# Finding the thickness of a film with (110) faces that gives BaSrO2 (P4/mmm) the wanted mean nearest-neighbour distance

Our goal here: a mean nearest-neighbour distance of 2.6235 Å for BaSrO2 (P4/mmm), within 0.0010 Å, by choosing the right thickness of a film with (110) faces. All runs are done with rigid-ion Morse in LAMMPS. Runs can only be done at the following settings: 5.4, 8.2, 10.9 and 13.6 Å.

Our starting point is 5.4 Å, with a result of 2.6012 Å. The first run, at the outermost setting, gave a value that is too low. With that, the search can only move in one direction. Next comes 8.2 Å, with a result of 2.6116 Å.

We moved in the right direction but are not there yet. The next run, further on at 13.6 Å, gives 2.6229 Å. The result lies within the tolerance, which completes the search.